### Picking a crystal with a set minimum direct gap from crystals of space group C2

Here the task is to pick, out of 10 crystals of space group C2, one whose minimum direct gap is 2.957 eV, within 0.100 eV. Each candidate is run separately with PBEsol in VASP 6.6.1. From earlier calculations, the formation energy of each candidate is already known:

| candidate | formation energy (eV/atom) |
|---|---|
| Hf2SiGeO8 | -2.82 |
| ZrTi2O6 | -3.09 |
| AlInHgTe2S2 | -0.46 |
| TiSn2O6 | -2.10 |
| NaCuH2Se2 | -0.21 |
| MgGa2Se2S2 | -0.84 |
| BaTi2O5 | -3.21 |
| KCuH2O2 | -1.00 |
| ZnAl4CdSe8 | -0.78 |
| AlIn3As2P2 | -0.27 |

Among crystals of space group C2, a higher formation energy mostly goes with a smaller minimum direct gap, at least in earlier results. That is a useful guide here.

1. I began with NaCuH2Se2 and got a minimum direct gap of 2.149 eV.
2. To bring the value up, KCuH2O2 is next, as its formation energy is lower (-1.00 eV/atom). The result is 2.413 eV.
3. A straight line through the last two results puts the target at a formation energy of about -2.63 eV/atom. Of those left, Hf2SiGeO8 comes nearest (-2.82 eV/atom), and it gives 4.684 eV.
4. Since the result is above the target, I picked TiSn2O6, with a higher formation energy of -2.10 eV/atom, and got 2.978 eV.

It falls within the tolerance, so the crystal has been found.